The density of Zn4TeSe3 (P-43m) was to be brought to 5.757 g/cm³, within 0.030 g/cm³, by choosing the pressure. Each run used PET-OMat-S+D3(BJ) in UPET. Runs were possible only at 0, 2, 4 and 8 GPa.

A first calculation at 0 GPa returned 5.408 g/cm³. The last value came out too low. As pressure raises the density, the appropriate side was clear, and 4 GPa produced 5.742 g/cm³. That met the target of 5.757 g/cm³ within the tolerance, which closed the search.